At what strain along [11-20] under uniaxial stress does the mean nearest-neighbour distance of PtSn4Se10 (P-3m1) reach 2.6705 Å within 0.0007 Å? Runs with r2SCAN+rVV10 in VASP settle this. Calculations are available only at 0, +1, +2 and +3 %, so the answer must be chosen from these settings.

The first run, at 0 %, gives 2.6751 Å. The value from the first run, made at a limiting setting, exceeds the target. The search therefore continues on the only side left, where +2 % gives 2.6666 Å. A linear estimate places the target at about +1.1 %. At +1 %, the nearest available setting, the result is 2.6709 Å. With this result inside the tolerance, the search stops.